**Locating the strain along [11-20] under uniaxial stress that yields a desired volume per atom for HfSiC2 (P6_3mc)**

At which strain along [11-20] under uniaxial stress does the volume per atom of HfSiC2 (P6_3mc) reach 13.13 Å³, within 0.02 Å³? We answer this with PBEsol calculations in VASP. Calculations are available only at -3, -1.5, 0, +1.5 and +3 %.

Starting from 0 %, the calculation gives 12.98 Å³.

The value obtained so far is too low. It is known that stretching a crystal usually gives it more volume, so the search moves to +1.5 % and obtains 13.06 Å³.

The last two results, joined by a straight line, meet the target at roughly +2.8 %. At +3 %, the nearest setting, the calculation yields 13.13 Å³.

The search is complete after three runs, since this value matches the target within the tolerance.

The runs, in the order carried out, are collected in the following table.

```
strain (%)  volume per atom (Å³)
0                          12.98
1.5                        13.06
3                          13.13
```